# The strain along [010] under uniaxial stress at which MgZn2O3 (Imm2) attains a given volume per atom

At what strain along [010] under uniaxial stress does the volume per atom of MgZn2O3 (Imm2) come to 12.22 Å³, within 0.01 Å³? This is settled by calculations with PBE in VASP 6.6.1. No settings other than -2, -1, 0, +1 and +2 % were accessible to the calculations.

At 0 %, the first run yields 12.31 Å³.

The value so far is too high. Since stretching a crystal usually gives it more volume, the next setting is −2 %, which gives 12.22 Å³.

With this value inside the tolerance, no further runs are needed.